Which of these 17 crystals that contain oxygen has a density of 7.761 g/cm³, within 0.200 g/cm³? We'll check them one by one, using PBEsol in VASP 6.6.1. What we know going in is the mean atomic mass of every candidate:

```
candidate,structure,mean atomic mass (u)
BaFe2SnO6,R32,46
Sr3LaTa3O12,R3m,60
LiMnSnO4,Pmc2_1,35
CaTi2PbO6,I-42m,44
Zr3HfPb4O12,I4mm,74
CaHfAl2O6,I-42m,37
Nb2Cd2O7,Fd-3m,48
ZnO,P6_3mc,41
LaLuCO,R3m,85
Ag3PO4,P-43n,52
La2LuTaO7,Cmmm,68
WSbO4,I4_1/a,62
La3Al2CoO9,P4/mmm,45
TiV2WO8,P2,38
NaCrO2,R-3m,27
NbIr2RuO8,Cmm2,59
Mg2CdO3,P6_3mc,35
```

Earlier results on crystals that contain oxygen tell us something. Mean atomic masses and densities mostly rise together there. A higher mean atomic mass points to a higher density. That guides the search. Start with Ag3PO4. It comes out at 6.527 g/cm³. Below target. Next is WSbO4, whose mean atomic mass is higher, at 62 u. We get 8.067 g/cm³. The straight line through the last two results hits the target near 60 u in mean atomic mass. Of the crystals left, Sr3LaTa3O12 is nearest, with 60 u. It comes out at 7.649 g/cm³. This crystal fits. The search ends here.